A prescribed uniaxial stress for Te (P3_121) and the strain along [11-20] under uniaxial stress required to reach it

It is asked at which strain along [11-20] under uniaxial stress the uniaxial stress of Te (P3_121) reaches −0.266 GPa, within 0.050 GPa. The question is answered by calculations with LDA in CP2K. The settings open to calculation are restricted to -1.5, -0.75, +0.75 and +1.5 %.

A value of 0.242 GPa results from the first run, at +0.75 %. The value obtained so far is too high. Since more stretching needs more tensile stress, the next run is made at −1.5 %, which gives −0.548 GPa.

A linear estimate from the last two runs places the target at about −0.70 %. The run is therefore made at −0.75 %, the nearest available setting, and yields −0.269 GPa. The tolerance is thereby met, and no further runs are needed.